### Finding the biaxial strain in the (001) plane at which Si2GeN4 (Pm) reaches the wanted band gap

This report tracks a search for the biaxial strain in the (001) plane that brings the band gap of Si2GeN4 (Pm) to 3.750 eV within 0.006 eV, using GFN1-xTB in tblite 0.8.0. Only the settings -0.8, 0, +0.8 and +1.6 % are available for runs.

Run 1 at 0 % gives 3.735 eV. This is too low, and one run does not show which way to go, so a second run follows at +0.8 %. It gives 3.696 eV. The change went the wrong way. Going to the other side, at -0.8 %, gives 3.750 eV. This is within tolerance of the target, so the search ends.